For Si2GeSn (Cm), we look for the strain along [100] under uniaxial stress that gives a transverse strain of -0.20 % within 0.04 %, using MACE-MPA-0 calculations in MACE. We restrict the calculations to the settings -1, -0.5, +0.5 and +1 %, since the setup admits no others.

Starting at -0.5 %, we find 0.19 %. The current value is too high. Since a crystal that is stretched in one direction usually shrinks across it, the search moves to +1 %, which gives -0.38 %. A straight line through the two latest runs points to about +0.53 %. The closest available setting, +0.5 %, returns -0.19 %. With this result inside the tolerance around the target of -0.20 %, the search concludes after three runs.